We want a crystal with a mean nearest-neighbour distance of 2.2290 Å, to within 0.0400 Å, from a list of 11 crystals of space group I4/mmm. The calculations, with rVV10 in Quantum ESPRESSO 7.5, go one candidate at a time.

The mean atomic mass needs no new calculation, since it is known for every candidate. Here it is.

| candidate | mean atomic mass (u) |
|---|---|
| Rb2CaH4 | 30.72 |
| CsO2 | 54.97 |
| LaPd2P2 | 82.74 |
| Ca3H2I4 | 69.98 |
| Hf3Te2 | 158.13 |
| Ti2Cd | 69.38 |
| CdHg2 | 171.20 |
| PbSe | 143.09 |
| CaPd2P2 | 62.97 |
| ZnPb2F6 | 65.97 |
| Hf2Cd | 156.46 |

Among crystals of space group I4/mmm, a higher mean atomic mass has mostly gone together with a larger mean nearest-neighbour distance in earlier results, and the search makes use of this.

We start with Hf3Te2. Its mean nearest-neighbour distance is 2.9840 Å. The result is above the target. Turning to a crystal with a lower mean atomic mass, we pick ZnPb2F6 (65.97 u) and get 2.2367 Å. The value now falls within the accepted range around the target, so this is the crystal the search was after.